Selection from crystals that contain molybdenum by formation energy

We search 11 crystals that contain molybdenum for one with a formation energy of -0.455 eV/atom to within 0.100 eV/atom, computing each candidate in turn with AM05 in SIESTA.

For each candidate, the mean nearest-neighbour distance is known from earlier calculations and is listed below.

```
candidate           mean nearest-neighbour distance (Å)
Li2ZrMoO6 (R3)                                    1.950
Ti3Mo3Si2C4 (P3m1)                                2.193
WMo3 (P2/m)                                       2.714
Li2TiMoO6 (R3)                                    1.884
VMoH (Cm)                                         1.779
HfTiWMoO8 (Pm)                                    1.977
HfW2MoO8 (P2/m)                                   1.978
Pt4RuMoSi6 (Pm)                                   2.437
AgMo (P4/nmm)                                     2.671
Zr2TiMoSi8 (P2)                                   2.547
AgMo (P4/mmm)                                     2.645
```

Among crystals that contain molybdenum, previous calculations indicate that those with a larger mean nearest-neighbour distance tend to have a higher formation energy. The search uses this trend.

The search begins with HfTiWMoO8. Its calculated formation energy is -2.497 eV/atom. Too low: the next candidate needs a larger mean nearest-neighbour distance. Zr2TiMoSi8, at 2.547 Å, yields -0.660 eV/atom. A linear estimate from the last two results places the target near a mean nearest-neighbour distance of 2.611 Å. The closest remaining candidate, AgMo (P4/mmm) at 2.645 Å, yields 0.499 eV/atom. No remaining candidate has a mean nearest-neighbour distance in the expected range of 2.547 Å to 2.645 Å, a range that follows from the results and the search rule together. The search therefore stops after three runs. The closest result is -0.660 eV/atom, for Zr2TiMoSi8.